## Target effective electron mass among crystals of four elements

Among 13 crystals of four elements, we look for one with an effective electron mass of 0.129 mₑ within 0.030 mₑ. The effective electron mass is calculated for one candidate at a time with r2SCAN in VASP.

For each candidate, the band gap has been calculated before. These values are summarised in the table that follows.

| candidate | band gap (eV) |
|---|---|
| Rb2InAgCl6 (Fm-3m) | 1.521 |
| SnAsPS6 (R3) | 0.439 |
| Cs2Cd2Br5Cl (I4/mmm) | 1.512 |
| Cs4GeSnCl12 (R-3m) | 2.848 |
| KNaH2Se2 (Pm) | 3.034 |
| Al4Bi2SbAs (P-42m) | 0.763 |
| Y2AlIn3N6 (Amm2) | 0.948 |
| CaHfMoO6 (P312) | 2.981 |
| CsKPtC2 (P2/m) | 0.777 |
| LuYCl3F3 (Fmm2) | 4.997 |
| Cd10Te3Se5S2 (Pm) | 0.728 |
| AgHgSbS3 (Cc) | 1.400 |
| Mg3Zn3Te5Se (P3m1) | 1.449 |

We rely on a trend found in earlier results for crystals of four elements. A larger band gap there mostly comes with a larger effective electron mass. This trend informs which candidate to try.

1. The search starts with Cs4GeSnCl12, which gives 0.695 mₑ.
2. The result is above the target. A smaller band gap is chosen next: Mg3Zn3Te5Se, with 1.449 eV, which gives 0.244 mₑ.
3. A linear estimate gives a band gap of about 1.092 eV. Among the remaining candidates, Y2AlIn3N6 comes closest at 0.948 eV. It gives 0.147 mₑ.

This crystal meets the target within the tolerance. The search is complete.